## Finding the pressure at which ZrTiN2 (P4/mmm) reaches a given density

Using UPET and PET-MAD-S 1.6, we sought the pressure at which the density of ZrTiN2 (P4/mmm) comes to 6.510 g/cm³, with a tolerance of 0.010 g/cm³. The possible settings are 0, 2, 4 and 8 GPa, and no others.

Starting at 0 GPa, we obtain 6.309 g/cm³. 2 GPa is run next, because the value is too low and pressure raises the density. It gives 6.362 g/cm³.

A linear estimate from the last two runs puts the target at about 7.6 GPa, so we run the closest setting, 8 GPa, and get 6.514 g/cm³. That is within tolerance, so no further run is needed. The search took three runs.